## Finding the share of Pb replaced by Ge that gives PbO2 (Pa-3) a chosen lattice parameter a

For PbO2 (Pa-3), a lattice parameter a of 5.2236 Å is targeted, with a tolerance of 0.0070 Å. The share of Pb replaced by Ge is varied, and each setting is calculated with LDA in CP2K 2026.2. Runs could be carried out at 0, 6.25, 12.5 and 25 % and at no other setting.

At 12.5 %, the result is 5.1943 Å. The value falls short of the target. A second setting, 25 %, is tried to see how the result responds. It gives 5.1166 Å.

A linear estimate from the last two results points to about 7.8 %. The run at 6.25 %, the closest available setting, gives 5.2276 Å. With this result, the target of 5.2236 Å is met within the tolerance. The search is complete.

The runs described above are summarised below in chronological order.

\begin{tabular}{lr}
\hline
share replaced (\%) & a (Å) \\
\hline
12.5 & 5.1943 \\
25 & 5.1166 \\
6.25 & 5.2276 \\
\hline
\end{tabular}